Screening crystals of space group P1 that contain antimony for a given effective hole mass

This entry searches 10 crystals of space group P1 that contain antimony for one with an effective hole mass of 0.07 mₑ, within 0.01 mₑ. Candidates are calculated one by one with r2SCAN in VASP 6.6.1.

The band gap of each candidate is known from earlier calculations. The table lists them.

```
candidate      band gap (eV)
Al5Ga3Sb7As             0.65
Be2SiSnSb2As2           0.40
AlGa2In3Sb6             0.39
Ga4In2Sb3AsP2           0.48
Be2SiSnSbAs3            0.56
Zn2Si2SbAsP2            1.10
Al2GaInSb4              0.72
Al5InSbAs3P2            1.68
Al3Ga2InSb6             0.86
Zn4Sn4SbP7              0.72
```

Trend for crystals of space group P1 that contain antimony: larger band gap, mostly larger effective hole mass. Used to guide the search. The first candidate is Al2GaInSb4. Its effective hole mass is 0.13 mₑ. Too high, so the search moves to a smaller band gap. AlGa2In3Sb6 has 0.39 eV and gives 0.07 mₑ. AlGa2In3Sb6 gives 0.07 mₑ, which meets the target. Total: two runs.